# Li2GaAu (F-43m): matching a target volume per atom by adjusting the pressure

We want to find the pressure that brings the volume per atom of Li2GaAu (F-43m) to 12.953 Å³, give or take 0.100 Å³, using PET-OMAD-S in UPET 0.3.1. Runs can be done at 0, 5, 10 and 15 GPa, but not at any setting in between or beyond.

The search begins at 0 GPa, with a result of 14.441 Å³. Physics helps here: pressure lowers the volume per atom. As the current value is too high, we move to 10 GPa. The result is 12.888 Å³. This result is close enough, so no further runs are needed. Exactly 12.953 Å³ would correspond to about 9.58 GPa, interpolating between the runs.